This page records a search for the pressure that gives GaBP2 (P-4m2) a lattice parameter c of 5.078 Å, within 0.009 Å. All runs were made with PBEsol in Quantum ESPRESSO. Runs can be performed at the following settings only: 0, 5, 10, 15 and 20 GPa.

A starting run at 0 GPa yields 5.131 Å. Because pressure usually shortens the lattice parameters, a value that is too high indicates on which side the next setting should lie. The setting 10 GPa was taken and yielded 5.030 Å. From a straight line through the last two results, the target is expected near 5.2 GPa. The run is made at 5 GPa and gives 5.075 Å. The result lies close enough to the target, and no further runs are needed. In total, three runs were made.